## Volume per atom of CdO (rock salt) as a function of biaxial strain in the (001) plane

We determine, with r2SCAN calculations in the unnamed plane-wave code, the biaxial strain in the (001) plane that brings the volume per atom of CdO (rock salt) to 13.14 Å³ within 0.02 Å³. The available settings are limited to -1.6, -0.8, 0, +0.8 and +1.6 %.

We start at +1.6 %, which gives 13.24 Å³.

Given that stretching a crystal usually gives it more volume and that the present value is too high, the next run uses +0.8 %. Its result is 13.13 Å³.

The result lies within the tolerance, so the search stops here.